### Finding the pressure that gives Zn2Cd4TeS5 (P3m1) a target maximum zone-centre phonon frequency without LO shift

For Zn2Cd4TeS5 (P3m1), we seek the pressure at which the maximum zone-centre phonon frequency without LO shift equals 445.83 cm⁻¹ within 0.90 cm⁻¹, using Stillinger-Weber calculations in LAMMPS. For reference, the available settings are 0, 0.5, 1 and 2 GPa, and no others.

A first run is made at 0 GPa. The result is 436.76 cm⁻¹.

Since the first run already used the outermost setting and fell short, only one side of the range is left to try. With 0.5 GPa, the value comes out at 441.34 cm⁻¹.

A linear estimate based on the two most recent runs points to about 0.99 GPa. Running at the nearest setting, 1 GPa, gives 445.84 cm⁻¹.

With this, the target of 445.83 cm⁻¹ is reached within the tolerance, and no further runs are needed.